Setting the strain normal to the plane of Al3Ga3As5N (Pmm2) by variation of biaxial strain in the (001) plane

Calculations (MACE-MPA-0, MACE) are used to find at which biaxial strain in the (001) plane the strain normal to the plane of Al3Ga3As5N (Pmm2) equals 1.026 %, to within 0.200 %. The available settings are limited to -1.6, -0.8, +0.8 and +1.6 %.

Starting at +1.6 %, a value of -1.840 % is found. The value so far is too low. Since a crystal that is stretched in a plane usually gets thinner across it, the next setting was taken on the side this indicates: +0.8 %, which gave -0.902 %. A straight line through the last two runs reaches the target at about -0.84 %. The nearest available setting, -0.8 %, gives 0.902 %. This falls within the tolerance, so no further settings were tried.